The task is to find the share of Ga replaced by Sc at which ZnGa2O4 (spinel) has an effective electron mass of 0.316 mₑ, within 0.009 mₑ. The runs use PBEsol in SIESTA 5.4.2. The crystal structures were relaxed beforehand with another method, PBE. Results can be obtained for 25, 50, 75 and 100 %, and for no other settings.

Starting at 50 %, the result is 0.272 mₑ. The result lies below the target. To find the direction, a second run is made at 25 %: 0.243 mₑ. Turning around after the wrong step, the run at 100 % gives 0.419 mₑ. With the target between the results at 50 % and 100 %, a setting in between, 75 %, gives 0.311 mₑ. This is within the tolerance, so the search ends here. By interpolation, the setting for exactly 0.316 mₑ is about 76.2 %.